# Finding the strain along [100] under uniaxial stress that gives Se3Cl2 (P2_1/c) the wanted effective electron mass

Which strain along [100] under uniaxial stress gives Se3Cl2 (P2_1/c) an effective electron mass of 0.849 mₑ, within 0.008 mₑ? Calculations with PBEsol+D3(BJ) in PySCF settle this. A relaxation with r2SCAN+D3(BJ) provides the crystal structures for these calculations. We pick the answer from -2.4, -1.2, 0, +1.2 and +2.4 %, because those are the only settings we can run.

The first run, at 0 %, gives 0.804 mₑ. Since the value is too low and one point gives no direction, we add a run at +2.4 %, which yields 0.884 mₑ. Fitting a straight line to the last two runs puts the target near +1.3 %. We take +1.2 %, the closest setting, which yields 0.846 mₑ. This lies within the tolerance, so the search stops here after three runs.